**NbVO4 (Cmmm): finding the pressure that gives the wanted lattice parameter c**

At which pressure does the lattice parameter c of NbVO4 (Cmmm) reach 2.955 Å, within 0.003 Å? I answered this with PBEsol calculations in VASP. The only settings available for runs are 0, 4, 8 and 16 GPa.

At 16 GPa the result is 2.890 Å.
The result so far is too low. Since pressure usually shortens the lattice parameters, I moved to 4 GPa, which gives 2.937 Å.
From a linear estimate over the last two runs, the target should be near -0.6 GPa. The nearest setting I can use is 0 GPa: 2.954 Å.
That is within the tolerance, so the search ends here.